Out of 14 crystals of space group P4/mmm we seek one whose band gap is 3.8 eV to within 0.1 eV, computing the band gap for one candidate at a time with PBE in PySCF 2.15.1. All calculations start from structures that were relaxed earlier with LDA.

As a guide, the mean atomic mass of each candidate, already known, is listed in the following table.

| candidate | mean atomic mass (u) |
|---|---|
| Cs2LiSbI6 | 116 |
| Ta2PC | 101 |
| BaSrHf2O6 | 68 |
| NbAlPb2O6 | 63 |
| Cs2LiSbCl6 | 61 |
| Ba6PtSnO2 | 117 |
| AlPb2BiO6 | 75 |
| SrCaHf2O6 | 58 |
| RbLiPb2Cl6 | 72 |
| RbCuPb2Cl6 | 78 |
| ScHfN2 | 63 |
| TaAlPb2O6 | 72 |
| Ba6SnPbO2 | 118 |
| SrHf2ZnO6 | 61 |

For crystals of space group P4/mmm, earlier results suggest that the mean atomic mass and the band gap mostly move in opposite directions. Candidates with a higher mean atomic mass are therefore expected to have a smaller band gap.

Candidate 1 is AlPb2BiO6, giving 0.0 eV.

The result lies below the target, which points to a lower mean atomic mass. The next candidate is SrCaHf2O6, with 58 u, and it gives 3.9 eV.

This crystal is the one that was looked for, so the search ends here.